The pressure at which MgGe2SnO4 (I4mm) reaches a target change in volume per atom

The task is to set the pressure so that the change in volume per atom of MgGe2SnO4 (I4mm) is −2.5 %, give or take 0.1 %. We use LDA calculations in SIESTA. The runs are limited to 0.5, 1, 1.5 and 2 GPa.

At 0.5 GPa, the first run gives −0.8 %. The search started at one end of the range, and the result was too high. That leaves only the settings on one side. I chose 1.5 GPa for the next run. The result was −2.2 %.

The last change was in the right direction. It was not enough, so we go on to 2 GPa. This gives −2.9 %. The search ends without a match. The target is −2.5 %. The results for 1.5 GPa and 2 GPa lie on either side of it, but neither is close enough. The best is 1.5 GPa, which gave −2.2 %. Linear interpolation puts the target at about 1.71 GPa.

All the runs described above are listed here in order.

| pressure (GPa) | change in volume (%) |
|---|---|
| 0.5 | −0.8 |
| 1.5 | −2.2 |
| 2 | −2.9 |